### Screening crystals of space group Pn-3m for a target formation energy

We search 8 crystals of space group Pn-3m for a formation energy of -0.9210 eV/atom, within 0.0500 eV/atom. One candidate is calculated at a time, with PBEsol in Quantum ESPRESSO 7.5.

Earlier calculations provide the volume per atom for all candidates, as listed here.

```
candidate  volume per atom (Å³)
Cd3As2                     25.6
Cu2S                       19.2
NaLi3O2                    10.0
Ag2S                       25.3
LiAg3O2                    14.1
NaLi3S2                    17.5
Na3LiO2                    12.9
K3LiO2                     18.8
```

For crystals of space group Pn-3m, earlier results link the two properties. Those with a larger volume per atom mostly have a higher formation energy. The next candidate is chosen on this basis.

The first candidate is LiAg3O2. Its formation energy comes out as -0.1888 eV/atom. This is too high. So a crystal with a smaller volume per atom is next: NaLi3O2, with 10.0 Å³. It gives -1.5788 eV/atom. A linear estimate from the last two results gives a volume per atom of about 11.9 Å³. The closest remaining candidate is Na3LiO2, at 12.9 Å³. The result is -1.2914 eV/atom. The search ends without a match. Based on the results so far and the search rule, the wanted crystal should have a volume per atom between 12.9 Å³ and 14.1 Å³. No untried candidate has a volume per atom in that range. The closest result was for Na3LiO2, with -1.2914 eV/atom.